### HfTiPb2O6 (P4mm): finding the biaxial strain in the (001) plane that gives the wanted density

I want to know at which biaxial strain in the (001) plane the density of HfTiPb2O6 (P4mm) reaches 9.213 g/cm³, within 0.010 g/cm³. I answer this with PBEsol calculations in VASP. The available runs cover -2, -1, 0, +1 and +2 % and nothing in between.

At +1 % the result is 9.129 g/cm³. At this point the value was too low, and it is known that stretching a crystal usually lowers its density. Following that, I tried 0 %, which gave 9.215 g/cm³. This result meets the target within the tolerance, and two runs were enough.